Task: pick out, from 9 crystals of space group Cm, one with an effective electron mass of 0.10 mₑ (within 0.01 mₑ). The effective electron mass comes from PBE runs in the unnamed code, one crystal per run.

The table shows the minimum direct gap for every candidate, taken from earlier calculations.

| candidate | minimum direct gap (eV) |
|---|---|
| Cd7HgSe2S6 | 0.62 |
| Zn2Al3InO8 | 2.12 |
| Ba4Cu2Se3O3 | 0.50 |
| Zn3HgTe2SeS | 0.34 |
| AlGa2InS6 | 1.12 |
| AlGa2InO6 | 2.20 |
| Cd6TeSe2S3 | 0.44 |
| AlGa2InSe6 | 0.47 |
| Al2SiGeO7 | 3.49 |

Earlier results for crystals of space group Cm show a pattern. Those with a larger minimum direct gap mostly have a larger effective electron mass. This guides our choice.

First up is Zn3HgTe2SeS, with a result of 0.05 mₑ. The result is below the target. We move to Cd7HgSe2S6, with a larger minimum direct gap of 0.62 eV. Its result is 0.08 mₑ. The value falls short. We choose AlGa2InS6 next, since its minimum direct gap, 1.12 eV, is larger. It gives 0.19 mₑ. After three runs, the search stops without finding the crystal. The results and the guiding rule point to a minimum direct gap between 0.62 eV and 1.12 eV. No candidate left untried lies in that interval. The nearest was Cd7HgSe2S6, with 0.08 mₑ.